Finding a match for a specified formation energy among crystals of four elements

The goal was to identify which of 13 crystals of four elements has a formation energy of -3.528 eV/atom to within 0.100 eV/atom. For this purpose, the formation energy was calculated with MACE-MPA-0+D3(BJ) in MACE, one candidate after another.

The candidates and their volume per atom, taken from earlier calculations, are summarised in the following table.

| candidate | volume per atom (Å³) |
|---|---|
| MgHfTiO5 (Amm2) | 12.40 |
| La3YAl4O12 (Im-3m) | 10.68 |
| SrCaTi2O6 (I-42m) | 11.64 |
| Bi2BrClO2 (Imma) | 19.80 |
| AlGaAsP (Pm) | 21.46 |
| LaScTa2O8 (Cm) | 13.48 |
| SiGeSn2O8 (P3) | 19.77 |
| Ca2SnPbO6 (Fm-3m) | 14.15 |
| BaCaZr2O6 (Fm-3m) | 14.68 |
| MgAgPO4 (Cmcm) | 11.34 |
| Sr3ZrTi2O9 (Cmmm) | 12.86 |
| Ba2InSbO6 (P4/mmm) | 14.72 |
| Ga4TeSeS2 (P3m1) | 23.85 |

Earlier results for crystals of four elements show that those with a larger volume per atom mostly also have a higher formation energy, and this trend guided the choice among the candidates. We began with SiGeSn2O8, for which the calculation yields -1.903 eV/atom. The value exceeds the target, and we therefore selected Sr3ZrTi2O9, whose volume per atom of 12.86 Å³ is smaller. Its calculation gives -3.388 eV/atom. Going by a linear estimate through the last two results, the target lies at a volume per atom near 12.21 Å³. Among the remaining crystals, MgHfTiO5 is closest with 12.40 Å³, and it gives -3.345 eV/atom. Contrary to the rule of thumb, the result for MgHfTiO5 moved away from the target, indicating that the volume per atom is not the sole factor, and the search continued with the remaining candidates. As the value lies above the target, the search continued with SrCaTi2O6, which has a smaller volume per atom of 11.64 Å³ and gives -3.374 eV/atom. As the value lies above the target, the search continued with MgAgPO4, which has a smaller volume per atom of 11.34 Å³ and gives -2.191 eV/atom. Unexpectedly in light of the rule of thumb, MgAgPO4 brings the value further from the target, implying that more than the volume per atom is involved. We then continued the search. As the value lies above the target, the search continued with La3YAl4O12, which has a smaller volume per atom of 10.68 Å³ and gives -3.546 eV/atom. With agreement within the tolerance, this crystal is the one sought, found after six runs.